# Finding the strain along [001] under uniaxial stress that gives Ta3Si2Ge4 (C222) the wanted volume per atom

Our question is this: which strain along [001] under uniaxial stress brings the volume per atom of Ta3Si2Ge4 (C222) to 15.506 Å³, to within 0.020 Å³? To find out, we run calculations with PBEsol in VASP 6.6.1. Only the settings -2, -1, 0, +1 and +2 % can be used for the runs, so we have to pick from this list.

At 0 %, the first calculation gives 15.320 Å³. The value so far is too low. Since stretching a crystal usually gives it more volume, the next run uses +2 %, and it gives 15.512 Å³. Good, that lies within the tolerance of the target value. The search ends here.